Candidates: 13 crystals that contain sodium. Target band gap 5.23 eV ± 0.20 eV. One calculation per candidate, G0W0@PBE, VASP 6.6.1. Crystal structures were relaxed with PBEsol before these calculations. Mean atomic mass of each candidate, already known:

<table>
<tr><th>candidate</th><th>mean atomic mass (u)</th></tr>
<tr><td>NaHS (P2_1/m)</td><td>18.69</td></tr>
<tr><td>KNaTaNbO6 (F-43m)</td><td>43.19</td></tr>
<tr><td>NaN3 (R-3m)</td><td>16.25</td></tr>
<tr><td>RbNaLi2Se4 (P-6m2)</td><td>54.78</td></tr>
<tr><td>NaHO (Cmcm)</td><td>13.33</td></tr>
<tr><td>NaHF2 (I4/mcm)</td><td>15.50</td></tr>
<tr><td>NaNb2AgO6 (R3)</td><td>41.27</td></tr>
<tr><td>NaSbTeSe (R3m)</td><td>87.83</td></tr>
<tr><td>NaIO4 (I4_1/a)</td><td>35.65</td></tr>
<tr><td>Na2TaNbO6 (R3)</td><td>41.58</td></tr>
<tr><td>NaNO3 (R-3c)</td><td>17.00</td></tr>
<tr><td>Na2HfMoO6 (R3)</td><td>41.64</td></tr>
<tr><td>NaSrLiGeS4 (I-4)</td><td>39.80</td></tr>
</table>

For crystals that contain sodium, earlier results give a trend: where the mean atomic mass is higher, the band gap is mostly smaller. The choice of candidates follows this.

The first candidate, RbNaLi2Se4, gives 1.66 eV.

To bring the result up, NaIO4 is calculated next, with a lower mean atomic mass of 35.65 u. It gives 4.23 eV.

Below target, so lower mean atomic mass next: NaHS, mean atomic mass 18.69 u, gives 5.32 eV.

NaHS: 5.32 eV. Meets 5.23 eV. Done after three runs.